### Screening silicon-doped crystals for a target maximum gap near the Fermi level

One candidate at a time, the maximum gap near the Fermi level of 11 silicon-doped crystals is calculated with LDA in VASP until one comes to 3.8 eV within 0.1 eV. The distance to the site's neighbours of each candidate, from earlier calculations, is listed below.

| candidate | crystal structure | defect | mean distance to neighbours (Å) |
|---|---|---|---|
| Al2SbAs | R3m | Si-doped, +1.5% biaxial strain in the (0001) plane, cell of 28 atoms | 2.53 |
| InP | wurtzite | Si-doped, cell of 36 atoms | 2.29 |
| YScAl2N4 | P2/m | Si-doped, cell of 32 atoms | 2.05 |
| AlInAsP | R3m | Si-doped, cell of 28 atoms | 2.33 |
| AlGa4P5 | R3m | Si-doped, cell of 30 atoms | 2.38 |
| GaInN2 | P3m1 | Si-doped, cell of 36 atoms | 1.78 |
| GaInO3 | P6_3/mmc | Si-doped, cell of 30 atoms | 1.85 |
| Al2CdS4 | I-4 | Si-doped, cell of 35 atoms | 2.14 |
| ScGaN2 | R-3m | Si-doped, cell of 28 atoms | 2.49 |
| C | diamond | Si-doped, cell of 54 atoms | 1.72 |
| ZnGeP2 | I-42d | Si-doped, cell of 32 atoms | 2.26 |

Among silicon-doped crystals, a larger distance to the site's neighbours has mostly gone with a smaller maximum gap near the Fermi level in earlier results. The choice follows this.

The search starts with Si-doped YScAl2N4, which gives 0.4 eV. That is too low. The next candidate has a smaller distance to the site's neighbours: Si-doped C (1.72 Å), which gives 3.8 eV. This crystal is the one sought, and the search ends.